# Choice of pressure for a target lattice parameter c of Al3As2P (P3m1)

We search for the pressure that brings the lattice parameter c of Al3As2P (P3m1) to 9.7265 Å, within 0.0080 Å, using SevenNet-l3i5 calculations in SevenNet 0.13.0. Only the settings 0, 1, 2, 3 and 4 GPa are accessible to the calculations.

At 0 GPa, the first run yields 9.7690 Å. The current value is too high, and pressure usually shortens the lattice parameters. The search therefore moves to 1 GPa, which yields 9.7242 Å. With the target of 9.7265 Å met within tolerance, no further run is needed. The search took two runs. Between the runs, the interpolated setting for exactly 9.7265 Å is about 0.95 GPa.